A bulk modulus of 94 GPa, within 8 GPa, was sought among 13 crystals of three elements by calculating one candidate at a time with PET-OMat-S in UPET. The mean nearest-neighbour distance of each candidate, as known from earlier calculations, is listed in the following table.

| candidate | mean nearest-neighbour distance (Å) |
|---|---|
| MgMnBi (half-Heusler) | 2.858 |
| Ti3WSi4 (Pm) | 2.478 |
| LiCdSb (P6_3mc) | 2.893 |
| NbTeO (Cmmm) | 2.338 |
| Fe2PdPt (P4mm) | 2.583 |
| Al5Ni2Cu3 (Cm) | 2.442 |
| TiTa2Co9 (P4/mmm) | 2.543 |
| ZrHfZn6 (I4mm) | 2.765 |
| CoCu2Ag (P3m1) | 2.564 |
| HfNbC2 (P4/mmm) | 2.282 |
| In2Ag3Sn2 (C2/m) | 2.969 |
| HfV3Co4 (Im-3m) | 2.575 |
| TlGeI3 (P2_1/m) | 2.977 |

Earlier results for crystals of three elements show that those with a larger mean nearest-neighbour distance mostly have a lower bulk modulus. This relation was used to guide the choice of candidates.

A value of 47 GPa was obtained for the first candidate, In2Ag3Sn2. This result is too low, so a candidate with a smaller mean nearest-neighbour distance was taken next: MgMnBi, with a mean nearest-neighbour distance of 2.858 Å. It gave 41 GPa. The calculation for MgMnBi contradicted the rule of thumb by moving away from the target. Other factors besides the mean nearest-neighbour distance are therefore involved, and the search was continued. As the value fell short of the target, Fe2PdPt, whose mean nearest-neighbour distance is smaller at 2.583 Å, was calculated next and gave 167 GPa. By a linear estimate from the two latest results, the target corresponds to a mean nearest-neighbour distance of about 2.742 Å. The closest remaining candidate, ZrHfZn6 at 2.765 Å, yielded 93 GPa. The search was accordingly concluded, this crystal being the one that was looked for.